This section looks for the biaxial strain in its plane at which the ionisation energy of PbSe (single layer) is 4.62 eV, within 0.02 eV. All runs use optB88-vdW in SIESTA. The accessible settings are limited to -1.2, 0, +1.2 and +2.4 %, and no intermediate values can be run.

The search starts at 0 %, which gives 4.73 eV. To find the direction, a second run is made at +2.4 %, because the first value is too high. The result is 4.93 eV. Using a straight line through the last two runs, the estimate is about -1.3 %. The nearest setting, -1.2 %, yields 4.61 eV. This meets the target of 4.62 eV within the tolerance, and no further runs are needed after three runs.

Below, each run described above appears in the sequence in which it was performed.

| strain (%) | ionisation energy (eV) |
|---|---|
| 0 | 4.73 |
| 2.4 | 4.93 |
| -1.2 | 4.61 |